**Search among crystals that contain zirconium for a given minimum direct gap**

This search looked for a crystal among 9 crystals that contain zirconium whose minimum direct gap came to 0.44 eV within 0.09 eV, calculating each candidate in turn with PW91 in GPAW. Structural relaxation had been carried out earlier with a different method, r2SCAN.

The mean atomic mass was already known for every candidate, as listed below.

| candidate | mean atomic mass (u) |
|---|---|
| ZrGeTe4 (Cmc2_1) | 112.38 |
| ZrHf2SnSe8 (I-42m) | 99.89 |
| ZrTi2Pb3O9 (Cmmm) | 63.50 |
| ZrSiC2 (P3m1) | 35.83 |
| Zr2TiPb3O9 (Pm) | 66.39 |
| Zr2TiPb3O9 (Cmmm) | 66.39 |
| ZrHf2SnO8 (I-42m) | 57.91 |
| ZrHf2SnS8 (I-42m) | 68.62 |
| ZrTeH2O6 (R-3) | 31.68 |

The choice of candidates followed earlier results for crystals that contain zirconium, in which a higher mean atomic mass mostly came with a smaller minimum direct gap.

1. The search started with ZrTeH2O6, for which the result was 3.07 eV.
2. A result that high called for a higher mean atomic mass. The next candidate, ZrHf2SnSe8, with a mean atomic mass of 99.89 u, gave 0.76 eV.
3. A linear estimate through the last two results suggested a mean atomic mass near 109.34 u. The nearest remaining candidate, ZrGeTe4 at 112.38 u, yielded 0.47 eV.

With this result, the crystal that had been sought was found after three runs.